At what biaxial strain in the (010) plane does the density of VOF3 (P2_1/c) reach 2.894 g/cm³, within 0.006 g/cm³? Calculations with PBE+D3(BJ) in VASP were used to find out. Calculations are available only at the following settings: -1.5, -0.75, 0, +0.75 and +1.5 %.

Starting from 0 %, the first result is 2.957 g/cm³.
The value so far is too high. Since stretching a crystal usually lowers its density, the next setting to try is +0.75 %, which gives 2.925 g/cm³.
A straight line through the last two runs reaches the target at about +1.48 %. The nearest available setting is +1.5 %, which gives 2.896 g/cm³.
The search is finished: the result lies within the tolerance, reached in three runs.